# Picking out one of the crystals that contain zinc by its band gap

Among 12 crystals that contain zinc, I'm looking for one whose band gap comes to 1.143 eV, within 0.100 eV. Method: RPBE in SIESTA, one candidate per run. The crystal structures were relaxed with PBEsol beforehand. Each candidate's mean atomic mass is already available. The list:

| candidate | structure | mean atomic mass (u) |
|---|---|---|
| ZnS2O5 | Pbcn | 26.19 |
| ZnHgSeS | P3m1 | 94.25 |
| CaZnO2 | P3m1 | 34.36 |
| ZnS | P3m1 | 48.72 |
| Zn4Cd4Te7Se | P3m1 | 105.21 |
| ZnPbTe2 | R-3m | 131.94 |
| Mg2ZnPb2 | P2/c | 105.68 |
| ZnPt3 | Cu3Au type | 162.66 |
| Zn2PHO5 | P-1 | 26.97 |
| MgZn3CdSe5 | R3m | 72.77 |
| Zn3GaInO6 | R3m | 43.33 |
| SrZn2Ge2 | I4/mmm | 72.73 |

The choice leans on earlier results for crystals that contain zinc, where a higher mean atomic mass has mostly meant a smaller band gap.

1. Candidate 1 is ZnS2O5, with a band gap of 3.464 eV.
2. Too high. Going to a higher mean atomic mass, I picked Zn4Cd4Te7Se (105.21 u), which gives 1.186 eV.

Zn4Cd4Te7Se meets the target of 1.143 eV with 1.186 eV, after two runs.